This section searches 10 crystals that contain nitrogen for a mean nearest-neighbour distance of 2.32 Å, within 0.03 Å. Each candidate is calculated in turn with rVV10 in the unnamed code.

The mean atomic mass is known for all candidates. The table lists it.

<table>
<tr><th>candidate</th><th>structure</th><th>mean atomic mass (u)</th></tr>
<tr><td>Ga2InN3</td><td>Fmm2</td><td>49</td></tr>
<tr><td>ZnCdC2N4</td><td>R-3m</td><td>32</td></tr>
<tr><td>GaB3Sb2N2</td><td>Pmm2</td><td>47</td></tr>
<tr><td>H4CSN2</td><td>Pmc2_1</td><td>10</td></tr>
<tr><td>Al4In2Sb3N3</td><td>P3m1</td><td>62</td></tr>
<tr><td>Ga2BrN</td><td>P-6m2</td><td>58</td></tr>
<tr><td>Al2B2AsN3</td><td>Pmm2</td><td>24</td></tr>
<tr><td>ScBN2</td><td>P-6m2</td><td>21</td></tr>
<tr><td>Ga2IN</td><td>P-6m2</td><td>70</td></tr>
<tr><td>GaBSbN</td><td>R3m</td><td>54</td></tr>
</table>

Within crystals that contain nitrogen, the mean nearest-neighbour distance is mostly larger where the mean atomic mass is higher. This rule from earlier results directs the search.

A first calculation for GaBSbN yields a mean nearest-neighbour distance of 1.87 Å.

Too low a value calls for a higher mean atomic mass. The next candidate is Ga2IN, at 70 u. The result is 2.47 Å.

By a straight line through the last two points, the target lies near a mean atomic mass of 66 u. Of the candidates left, Al4In2Sb3N3 is closest, with 62 u. It yields 2.33 Å.

The tolerance is met. The search ends after three runs.